## Step by step: choosing the pressure for a wanted lattice parameter b in MgSnO2 (Imma)

Here we want to know what pressure brings the lattice parameter b of MgSnO2 (Imma) to 5.5437 Å, within a tolerance of 0.0040 Å. Each step is a calculation with PBE+D3(BJ) using VASP. For this question, the allowed settings are 0, 2, 4 and 8 GPa. A run at any other setting is not possible.

At 4 GPa, the first run comes out at 5.5335 Å.
So far the value is too low. Since pressure usually shortens the lattice parameters, the next setting should lie on the side this points to, so we try 2 GPa. It gives 5.5557 Å.
Neighbouring settings 2 GPa and 4 GPa bracket the target of 5.5437 Å, yet neither comes within the tolerance, so no setting works here. Of the two, 4 GPa comes closest, giving 5.5335 Å. Drawing a straight line between the two results, we would reach the target at about 3.1 GPa.